The task is to pick out, from 9 crystals that contain gallium, a crystal whose estimated Vickers hardness is 4.0 GPa within 0.3 GPa. Each candidate is calculated in turn with PET-OMAD-S, using UPET.

Here is the formation energy of each candidate, as known from earlier calculations:

```
candidate	structure	formation energy (eV/atom)
Ga6Sb3AsP2	Pmm2	-0.20
Ga5BP2N4	P3m1	-0.41
Ga2InSb3	Imm2	-0.10
AlGa3Sb4	P-43m	-0.12
GaB3P4	P-43m	-0.24
GaIn2N3	P3m1	-0.15
AlGa2As2P	I-4m2	-0.37
Ga3InAs4	P-4m2	-0.27
GaIn4As5	Cm	-0.21
```

Earlier results for crystals that contain gallium show that those with a higher formation energy mostly have a lower estimated Vickers hardness, so I used that to guide the choice. The first candidate was Ga3InAs4, with an estimated Vickers hardness of 4.8 GPa. That is too high, so the next candidate has a higher formation energy: GaB3P4, with -0.24 eV/atom. It gave 14.5 GPa. Here the rule of thumb failed: GaB3P4 moved the result away from the target. Other things besides the formation energy play a part, and the search went on. Since the result is above the target, I moved to a higher formation energy and took Ga2InSb3 (-0.10 eV/atom), which gave 3.4 GPa. A straight line through the last two results puts the target at a formation energy of about -0.11 eV/atom. Of the candidates left, AlGa3Sb4 comes nearest, at -0.12 eV/atom, and it gave 4.1 GPa. Since that is close enough to 4.0 GPa, this crystal is the one the search was meant to find, and the search ends after four runs.